### Setting the in-plane stress of GaAlSb2 (R3m) by varying the biaxial strain in the (0001) plane

Using UPET with PET-OMAD-S, runs at several settings were made to find the biaxial strain in the (0001) plane at which the in-plane stress of GaAlSb2 (R3m) is 1.38 GPa, within 0.30 GPa. Only the settings -2.4, -1.2, +1.2 and +2.4 % were available for the runs.

The search begins at -1.2 %, where the result is -1.36 GPa. It is known that more stretching needs more tensile stress. As the current value was too low, this pointed towards +1.2 %, and that run returned 1.25 GPa. Since this result lies within the tolerance, the search was complete after two runs.